Among 10 crystals that contain tellurium, one with a formation energy of -0.84 eV/atom (tolerance 0.03 eV/atom) is sought. Candidates are calculated one after the other with r2SCAN+rVV10 in the unnamed code.

For each candidate, the volume per atom is already known from previous calculations. The values are:

\begin{tabular}{lr}
\hline
candidate & volume per atom (Å³) \\
\hline
TiMoTe2S2 (P3m1) & 22.41 \\
Sn3PbTe4 (Pm-3m) & 32.34 \\
Hg6Te3SeS2 (Pmmm) & 24.73 \\
Te2C (R-3c) & 33.80 \\
Ti3Te4 (R-3m) & 25.81 \\
Pt3Te4 (R-3m) & 23.69 \\
Sn3Te4 (R-3m) & 32.89 \\
Pb6Te3SeS2 (Pmmm) & 30.91 \\
TiMoTeSeS2 (P3m1) & 21.06 \\
SnPb3Te4 (Pm-3m) & 33.58 \\
\hline
\end{tabular}

The choice of candidates is guided by earlier results for crystals that contain tellurium, in which a larger volume per atom mostly came with a higher formation energy.

A first calculation, for Hg6Te3SeS2, yields -0.06 eV/atom.

This is too high, so a crystal with a smaller volume per atom is next: TiMoTeSeS2, whose volume per atom is 21.06 Å³. It gives -0.97 eV/atom.

Following a straight line through the last two results, the target should lie near a volume per atom of 21.58 Å³. The closest remaining candidate, TiMoTe2S2 at 22.41 Å³, gives -0.85 eV/atom.

The search is complete after three runs, with this crystal as the result.